Here the target is a volume per atom of 13.43 Å³ for Rh (fcc), within 0.01 Å³, and the quantity we vary is the strain along [001] under uniaxial stress. Calculations are done with SCAN in VASP 6.6.1. Keep in mind that calculations are available only at -3, -2, -1 and 0 %, so the answer has to be one of these settings.

The calculation at 0 % comes out at 13.59 Å³.

So far the result is too high. Recall that stretching a crystal usually gives it more volume. Following that, we try -2 % next and obtain 13.48 Å³.

From the last two runs, a linear estimate gives roughly -2.9 %. The closest available choice is -3 %, where we find 13.44 Å³.

The target is met within the tolerance, and the search is complete.

All runs discussed so far are collected below in the order in which they were made.

| strain (%) | volume per atom (Å³) |
|---|---|
| 0 | 13.59 |
| -2 | 13.48 |
| -3 | 13.44 |